### Pressure needed for a given lattice parameter b in HgH4C3I2N (P-1)

For HgH4C3I2N (P-1), the pressure is sought at which the lattice parameter b comes to 7.9553 Å (within 0.0500 Å). The runs use r2SCAN+D4 in the unnamed plane-wave code. The accessible settings are limited to 0, 2, 4 and 8 GPa.

First run: 4 GPa, giving 7.6933 Å. The result so far is too low. As pressure usually shortens the lattice parameters, the search moves to 0 GPa, which yields 8.4816 Å. The last two runs give a linear estimate of about 2.7 GPa. At 2 GPa, the nearest available setting, the result is 7.9237 Å. The result is close enough to 7.9553 Å, and the search is complete after three runs.